We look for the biaxial strain in the (001) plane at which TiSi (rock salt) has a maximum zone-centre phonon frequency without LO shift of 449.8 cm⁻¹, within 1.0 cm⁻¹, using PET-MAD-S 1.6 in UPET. We can run the calculations at -1.5, -1, -0.5 and 0 %, and at no other settings.

Starting at -0.5 %, we get 430.7 cm⁻¹. We are below the target and cannot yet tell which way to move, so we run at -1 %. The result is 440.4 cm⁻¹. A straight line through the last two runs reaches the target at about -1.48 %. The nearest available setting is -1.5 %, which gives 450.3 cm⁻¹. This meets the target of 449.8 cm⁻¹ within the tolerance, so no further runs are needed. In total the search took three runs.